This section searches for the biaxial strain in the (001) plane that brings the volume per atom of Ca3PbF8 (Cmmm) to 13.913 Å³, within 0.040 Å³. All runs use PBEsol in SIESTA. The calculations are possible at -3, -1.5, 0, +1.5 and +3 % and at no other setting.

We start at 0 % and obtain 14.324 Å³. The current value is too high, and stretching a crystal usually gives it more volume. The next setting is therefore −1.5 %. It returns 14.114 Å³. Drawing a straight line through the last two results, we place the target at about −2.9 %. At −3 %, the nearest setting we can use, the result is 13.901 Å³. This meets the target of 13.913 Å³ within the tolerance, and the search finishes after three runs.